Screening crystals that contain oxygen for a target shear modulus

Which crystal should we pick? The candidates are 9 crystals that contain oxygen. The goal is a shear modulus of 116 GPa, within 2 GPa. We compute the shear modulus of each candidate separately, with PBEsol in VASP. We already know the formation energy of every candidate from earlier calculations. Here they are.

| candidate | structure | formation energy (eV/atom) |
|---|---|---|
| La2SeO2 | P-3m1 | -3.17 |
| KYSn2O6 | P4/mmm | -2.15 |
| GaIn2Cu3O6 | C2/m | -1.24 |
| Ti2N2O | Cc | -1.97 |
| Ca4As2O | I4/mmm | -1.76 |
| Sr2InPO6 | Fm-3m | -2.41 |
| LaGa2Ag3O6 | C2/m | -1.55 |
| Na2SnO3 | Cmcm | -1.66 |
| Mg5ZnO6 | P4/mmm | -2.59 |

We can use a trend seen in crystals that contain oxygen. Those with a higher formation energy mostly have a lower shear modulus.

We begin with GaIn2Cu3O6. Its calculated shear modulus is 44 GPa. With the result below the target, the search moved to Mg5ZnO6, whose formation energy is lower at -2.59 eV/atom, and obtained 116 GPa. That is our crystal. In total we made two runs.